At which biaxial strain in the (0001) plane does the mean nearest-neighbour distance of Ta2N (P-31m) come to 2.1396 Å, within 0.0010 Å? Calculations with HSE06 in the unnamed plane-wave code answer this. Runs are possible at -1.5, -0.75, 0, +0.75 and +1.5 % only.

At +0.75 %, the first calculation gives 2.1483 Å.

The value so far is too high. Since stretching a crystal usually moves its atoms apart, the search moves to 0 %, which gives 2.1419 Å.

The direction is right, the step too small. The next run, at -0.75 %, gives 2.1363 Å.

The search ends without a match. The results for -0.75 % and 0 %, two adjacent settings, enclose 2.1396 Å but both miss the tolerance. Of the two, 0 % comes closest with 2.1419 Å. Interpolating linearly between them gives an estimate of about -0.31 %.